Our task is to locate the pressure that brings the c-axis Drude plasma energy of WSi2 (I4/mmm) to 3.00 eV, within 0.01 eV, by means of PBE calculations in Quantum ESPRESSO. Only the settings 0, 2, 4, 6 and 8 GPa may be used for runs. Intermediate values are not accessible.

Starting at 0 GPa, we obtain 2.97 eV.

The first run was placed at one end of the range of settings, and its result came out too low. Only settings on one side are left to try, so the search moves to 4 GPa, which gives 3.04 eV.

A linear estimate from the last two results places the target near 1.7 GPa. We therefore run at 2 GPa, the nearest setting available, and obtain 3.00 eV.

This value is close enough to 3.00 eV, and the search is complete after three runs.